**Finding a crystal with the wanted minimum direct gap among crystals of space group Pmm2 that contain oxygen**

To find which of 10 crystals of space group Pmm2 that contain oxygen had a minimum direct gap of 1.991 eV (tolerance 0.080 eV), I calculated the minimum direct gap candidate by candidate using VASP with PBEsol.

I started from the formation energy values that earlier calculations had produced for the candidates:

| candidate | formation energy (eV/atom) |
|---|---|
| ZrPbBi2O6 | -1.72 |
| SrZr2SnO6 | -2.96 |
| Sr2TaBiO6 | -2.50 |
| TiPbBi2O6 | -1.70 |
| Zr3GeO8 | -3.00 |
| Nb2AuBiO6 | -1.93 |
| LiTi2AlO6 | -2.76 |
| LaTaPb2O6 | -2.30 |
| Ba2NbBiO6 | -2.46 |
| HfPbBi2O6 | -1.75 |

I relied on a trend seen in earlier results for crystals of space group Pmm2 that contain oxygen: a higher formation energy mostly came with a smaller minimum direct gap.

First I calculated Nb2AuBiO6. Its minimum direct gap was 0.811 eV. The result was below the target, so the next candidate needed a lower formation energy. I chose LiTi2AlO6 (-2.76 eV/atom), which gave 3.197 eV. From a linear estimate based on the last two results, the target corresponded to a formation energy of roughly -2.34 eV/atom. The closest remaining candidate was LaTaPb2O6, at -2.30 eV/atom, which gave 1.980 eV. That was within the tolerance of the target, so this crystal was the one I was looking for.